### Searching crystals of four elements for a target effective hole mass

The question is which of 10 crystals of four elements has an effective hole mass of 1.6 mₑ, within 0.1 mₑ. The effective hole mass is calculated with PBE in GPAW, one candidate at a time. Earlier calculations give the minimum direct gap of each candidate, listed in the table below.

| candidate | minimum direct gap (eV) |
|---|---|
| CaHfTa2O8 (P2) | 4.09 |
| SiGe7Sn2C10 (C2) | 1.46 |
| Rb2K2Se3S3 (Cm) | 0.96 |
| Mg3Zn2Cd3S8 (C2/m) | 1.02 |
| BaCaRe2H18 (P-3m1) | 3.54 |
| Zn8Te3Se2S3 (Pm) | 0.84 |
| ZrHfPb2O6 (I4/m) | 2.30 |
| Cs2Na2Sb2O5 (Cm) | 2.88 |
| Al4SbAs2P (Amm2) | 0.72 |
| GaBSbP (P3m1) | 0.78 |

The choice is guided by earlier results for crystals of four elements: in these, a larger minimum direct gap mostly comes with a larger effective hole mass.

Cs2Na2Sb2O5 comes first and gives 2.7 mₑ. This is too high, so a crystal with a smaller minimum direct gap is next: SiGe7Sn2C10, with 1.46 eV. It gives 0.4 mₑ. A straight line through the last two results puts the target at a minimum direct gap of about 2.20 eV. Of the remaining candidates, ZrHfPb2O6 comes nearest with 2.30 eV and gives 0.8 mₑ. After three runs, the search stops short of its aim. The accumulated results and the guiding rule place the minimum direct gap of the wanted crystal between 2.30 eV and 2.88 eV. None of the remaining candidates lies in that interval, and the nearest value obtained was 0.8 mₑ, for ZrHfPb2O6.